The task: find one of 9 crystals of space group Pm whose band gap is 0.535 eV, within 0.090 eV. We calculate candidates one by one with HSE06 in VASP 6.6.1. The geometries are those relaxed with r2SCAN, not with the method used for the values. For all candidates the mean atomic mass is known in advance. Here it is:

| candidate | mean atomic mass (u) |
|---|---|
| YSc4In3N8 | 45.33 |
| Si3Ge12Sn | 67.16 |
| ZnCd3SeS3 | 72.22 |
| AlGa7C6 | 41.94 |
| GaIn2Sb3 | 110.77 |
| ZrHf3Si3Ge | 97.95 |
| AlGaSbAs | 73.35 |
| ZrTi3O8 | 30.23 |
| Zr3Ta5Si8 | 87.69 |

For crystals of space group Pm, earlier results link the two properties: when the mean atomic mass is higher, the band gap is mostly smaller. We choose candidates with this in mind.

Candidate one is YSc4In3N8. The calculation gives 2.041 eV. We need a lower value, so we move to a higher mean atomic mass. AlGaSbAs has 73.35 u and gives 0.474 eV. This is the crystal we are looking for, so the search ends.